**Screening crystals of three elements by formation energy**

Which of 12 crystals of three elements has a formation energy of -1.17 eV/atom, within 0.10 eV/atom? Formation energy is calculated one candidate at a time with PBE in the unnamed code.

Candidates and their known mean atomic mass:

```
candidate  structure  mean atomic mass (u)
Cr2AlO4     I4_1/amd                    28
Cu6PdPt        Fm-3m                    85
Si4GeSn3        Fmm2                    68
Fe2WB3          Cmcm                    55
ZrV2N3        I4/mmm                    39
ZnCd3O4         C2/m                    58
Co4CuSi7       P-43m                    41
Ge2TeS        P4/mmm                    76
LiHg2Si2      P4/mbm                    93
NiAuSn2        P-3m1                   123
SrMnF4        I4/mcm                    36
TiGeO4        P2_1/c                    31
```

Among crystals of three elements, a higher mean atomic mass has mostly gone with a higher formation energy in earlier results. The choice follows this. Run 1 is Ge2TeS, with formation energy at -0.05 eV/atom. The result is too high, so Co4CuSi7 follows, its mean atomic mass lower at 41 u. Result -0.35 eV/atom. To bring the result down, TiGeO4 was tried, having a lower mean atomic mass of 31 u. It gives -2.26 eV/atom. By a straight line through the last two points, the target lies near 37 u in mean atomic mass. SrMnF4 (36 u) is nearest and gives -3.10 eV/atom. SrMnF4 moved away from the target, against the rule of thumb, so mean atomic mass is not all that counts. The search continues. Since the value is too low, we choose ZrV2N3, whose mean atomic mass is higher, at 39 u. Its result is -1.13 eV/atom. That meets the target. The search ends with this crystal after five runs.